Sought: the pressure that gives TaAlO4 (Cmmm) a volume per atom of 10.34 Å³, within 0.02 Å³. All runs were made with PBEsol in SIESTA. No settings other than 0, 3, 6 and 9 GPa were considered in the calculations.

First, a run at 3 GPa is performed, giving 10.20 Å³. The next run used 0 GPa, which gave 10.34 Å³. This setting was chosen on the side indicated by physics, since pressure lowers the volume per atom and the preceding value was too low. The target 10.34 Å³ is thereby reached within the tolerance, and no further runs were made.